**Determination of the pressure that sets the lattice parameter a of Si2GeSnO8 (Pm)**

This search looks for the pressure that gives Si2GeSnO8 (Pm) a lattice parameter a of 4.388 Å, allowing 0.003 Å. All runs are done in VASP with PBE. The settings at which a run can be performed are 0, 2.5, 5 and 7.5 GPa, and no intermediate values are available.

At 0 GPa, the first calculation yields 4.408 Å. The current value is too high. Since pressure usually shortens the lattice parameters, the next run moves to 5 GPa, which gives 4.368 Å. By a linear estimate through the last two points, the target lies at about 2.5 GPa. The next run uses 2.5 GPa and yields 4.388 Å. This is within the tolerance of the target, and the search stops after three runs.